Calculations with PET-OMAD-S+D3(BJ) in UPET were used to find the share of Ga replaced by Zn at which the lattice parameter c of AlGa2SbAs2 (P3m1) came to 10.159 Å, to within 0.007 Å. Runs were available for 0, 5.56, 12.5 and 25 %, and only for these.

The run at 5.56 % came first and yielded 10.043 Å. Too low so far. The direction could not be told from one run, so a run at 0 % was added, which gave 10.017 Å. From the last two runs, a linear estimate placed the target near 30.4 %. Since 25 % was the closest available setting, it was used, giving 10.162 Å. With this the target of 10.159 Å was met within the tolerance, and the search stopped.